Search for the biaxial strain in the (001) plane that brings the mean nearest-neighbour distance of GaBP2 (P-4m2) to 2.090 Å, within 0.002 Å, using PBE calculations in Quantum ESPRESSO. The available settings are -3, -2, -1 and 0 %. No runs are possible between or beyond them.

Run 1, at 0 %, gives 2.122 Å. −2 % next, because the value is too high and stretching a crystal usually moves its atoms apart. Result: 2.100 Å. Drawing a straight line through the last two points puts the target near −2.9 %. The closest setting on offer is −3 %. Result: 2.089 Å. Inside the tolerance, so search finished. Total: three runs.